Which of 10 crystals that contain gallium has a maximum zone-centre phonon frequency without LO shift of 1609.24 cm⁻¹, within 10.00 cm⁻¹? The maximum zone-centre phonon frequency without LO shift is calculated with PET-OMat-S in UPET, one candidate at a time.

Earlier calculations already give the volume per atom of each candidate:

| candidate | volume per atom (Å³) |
|---|---|
| GaSb3As4 (R3m) | 34.09 |
| Al5GaP5N (Cm) | 18.86 |
| AlGa5As6 (R3) | 23.77 |
| Ga4Sb3As (P-43m) | 28.41 |
| GaIn2P3 (I-4m2) | 24.49 |
| Y4Ga3BN8 (Pm) | 14.83 |
| GaInSbN (R3m) | 22.41 |
| LuMgGa3In3 (P-4m2) | 21.93 |
| YGaInP3 (C2/m) | 20.75 |
| Al2GaBSbAs5 (R3m) | 23.38 |

Among crystals that contain gallium, a larger volume per atom has mostly gone with a lower maximum zone-centre phonon frequency without LO shift in earlier results. That is used here to pick candidates.

For the first candidate, Al2GaBSbAs5, the calculated maximum zone-centre phonon frequency without LO shift is 589.00 cm⁻¹. Too low, so the next pick has a smaller volume per atom. That is Y4Ga3BN8, at 14.83 Å³, and it comes out at 1606.65 cm⁻¹. This crystal fits the target, and the search ends here.